Calculations with r2SCAN in VASP 6.6.1 are used to search 9 crystals that contain indium for an effective hole mass of 0.842 mₑ, within 0.090 mₑ. One candidate is calculated at a time. The crystal structures used here had previously been relaxed with PBEsol. Earlier calculations provide the minimum direct gap for each candidate. These values are given in the following table.

```
candidate           minimum direct gap (eV)
Sc5Al2InN8 (I-4m2)                    2.866
Al4GaIn3O12 (R3)                      3.385
Al2GaInSb4 (Cm)                       0.804
Ca2YInSe5 (Cmc2_1)                    1.870
Ga3In2As3P2 (Imm2)                    0.779
LaScInN3 (I4mm)                       0.531
In2Au2S3O3 (C2)                       1.234
ScAlInN3 (Imm2)                       2.631
YAlInN3 (P3m1)                        2.463
```

Among crystals that contain indium, a larger minimum direct gap has in earlier results mostly gone with a larger effective hole mass. The choice of candidates is guided accordingly.

1. A first calculation, for Sc5Al2InN8, gives 2.269 mₑ.
2. With the result too high, a candidate with a smaller minimum direct gap is selected, namely Al2GaInSb4 at 0.804 eV. It yields 0.133 mₑ.
3. Drawing a straight line through the two most recent results gives a minimum direct gap of roughly 1.488 eV. Among those left, In2Au2S3O3 (1.234 eV) is nearest and yields 0.844 mₑ.

The target is met by In2Au2S3O3, at 0.844 mₑ. In total, three runs were required.